## Li2AsCl (P-6m2): adjusting pressure to reach a required change in volume per atom

Problem: determine the pressure that gives Li2AsCl (P-6m2) a change in volume per atom of -15.830 % ± 0.600 %. Method: PBEsol, as run in the unnamed code. Only the settings 2, 4, 6 and 8 GPa can be computed.

The first run, at 8 GPa, gives -17.042 %.

An extreme setting was used first, and the value it produced is below the target. Because no setting lies further out, the search proceeds inward to 6 GPa, which gives -13.868 %. No setting meets the target. The target of -15.830 % lies between the results for 6 GPa and 8 GPa, which are neighbouring settings, but neither result is within the tolerance. The closest is 8 GPa, with -17.042 %. A straight line between the two results reaches -15.830 % at about 7.2 GPa.